Search among 10 crystals of space group C2/m for a band gap of 5.1 eV, tolerance 0.2 eV. Each candidate run separately with PBE in VASP. Crystal structures: relaxed with PBEsol first. The values here were calculated on those.

Mean atomic mass for all candidates, known beforehand:

| candidate | mean atomic mass (u) |
|---|---|
| Sn2OF5 | 44 |
| LiNbSe3 | 67 |
| Sc3GaN4 | 33 |
| Si4Sn | 46 |
| Mn3As2 | 63 |
| Pb2OF5 | 66 |
| Ge2OF5 | 32 |
| BaSnP2O8 | 37 |
| Y2Si2O7 | 31 |
| Pt3Se4S2 | 107 |

Among crystals of space group C2/m, earlier results link a higher mean atomic mass to a smaller band gap in most cases. The choice follows this.

1. Began with Mn3As2, which gives 0.0 eV.
2. Too low a result points to a lower mean atomic mass, and Y2Si2O7, at 31 u, is calculated next, yielding 5.0 eV.

This is the one. We stop here.